### Finding a crystal with a chosen volume per atom among crystals that contain aluminium

The search covers 10 crystals that contain aluminium. Its aim is a volume per atom of 17.668 Å³, within 0.500 Å³. Each step is one calculation with PBE+D3(BJ) in GPAW. The following table lists each candidate with its mean atomic mass.

| candidate | structure | mean atomic mass (u) |
|---|---|---|
| AlInTeSe | Pm | 87.09 |
| Al4Ga2SbAs4P | C222 | 58.32 |
| VAlAs2I2 | Amm2 | 80.26 |
| AlAuPCl | R3m | 72.59 |
| LaAl4 | I4/mmm | 49.37 |
| Al2BiSb | P4mm | 96.18 |
| LiAl | Fd-3m | 16.96 |
| AlBAs2 | P-3m1 | 46.91 |
| Al3Ga5Te8 | P3m1 | 90.65 |
| AlGaIn2Se2S2 | Pm | 68.55 |

Earlier results for crystals that contain aluminium show a trend. Those with a higher mean atomic mass mostly have a larger volume per atom. This guides the choice of candidate.

First, AlInTeSe is calculated. It gives 29.453 Å³. The target is lower. Hence AlBAs2 is tried, whose mean atomic mass is lower at 46.91 u. Its value is 17.438 Å³. This is the crystal sought. The search stops after two runs.